CsKY2Cd2N4 (I-42m): finding the biaxial strain in the (001) plane that gives the wanted density

At what biaxial strain in the (001) plane does the density of CsKY2Cd2N4 (I-42m) reach 4.43 g/cm³, within 0.01 g/cm³? We answer this with PBEsol calculations in VASP. Keep the available settings in mind. They are -1.6, -0.8, 0, +0.8 and +1.6 %, and nothing in between.

First run: at −1.6 %, we get 4.66 g/cm³.

With the value too high, we look to what we know: stretching a crystal usually lowers its density. This points to −0.8 %, which gives 4.60 g/cm³.

A straight line through the last two points meets the target at roughly +1.47 %. So we try +1.6 % next. The result is 4.43 g/cm³.

At +1.6 %, the value is 4.43 g/cm³. That meets the target of 4.43 g/cm³. It took three runs.